A search over crystals that contain magnesium for a given basal-plane lattice thermal conductivity at 300 K

The task is to find, among 9 crystals that contain magnesium, a crystal with a basal-plane lattice thermal conductivity at 300 K of 11.68 W/(m K), within 0.40 W/(m K). Candidates are calculated one after another with PET-OMat-S in UPET. The table below lists the Debye temperature of every candidate, taken from earlier calculations.

```
candidate,structure,elastic Debye temperature (K)
SrMg2Bi2,P-3m1,195.96
Mg2ZnCdS4,P3m1,298.61
Mg2ZnCdTe4,P3m1,180.89
MgZn2SeS2,P3m1,306.11
MgTe,wurtzite,184.84
MgZn5Se2S4,P3m1,311.87
Mg2ZnCdO4,P3m1,410.00
Mg2ZnCdSe4,P3m1,226.85
MgZn2SeS2,I-4m2,313.72
```

Earlier results for crystals that contain magnesium show that those with a higher Debye temperature mostly have a higher basal-plane lattice thermal conductivity at 300 K. This guides the choice of the next candidate.

For Mg2ZnCdS4, taken first, the result is 9.44 W/(m K). The result falls short of the target. The next candidate therefore has a higher Debye temperature: MgZn2SeS2 (I-4m2) (313.72 K), which gives 12.38 W/(m K). A linear estimate from the last two results suggests a Debye temperature of about 310.12 K. The closest remaining candidate is MgZn5Se2S4, at 311.87 K, which yields 11.47 W/(m K). With this value the target of 11.68 W/(m K) is met within the tolerance, and this crystal is taken as the one sought.